This section concerns the biaxial strain in the (100) plane needed for the density of Al2In4SbAs5 (Cm) to reach 5.006 g/cm³, within a tolerance of 0.010 g/cm³. I ran r2SCAN calculations in VASP 6.6.1 at successive settings. Calculations can be carried out only at the following settings: -2, -1, 0, +1 and +2 %.

The initial calculation at 0 % resulted in 5.078 g/cm³. Given that stretching a crystal usually lowers its density, and that the value so far was too high, the appropriate next setting was +1 %. At this setting I found 5.008 g/cm³. This is close enough to 5.006 g/cm³ to fall within the tolerance, so no further runs were needed.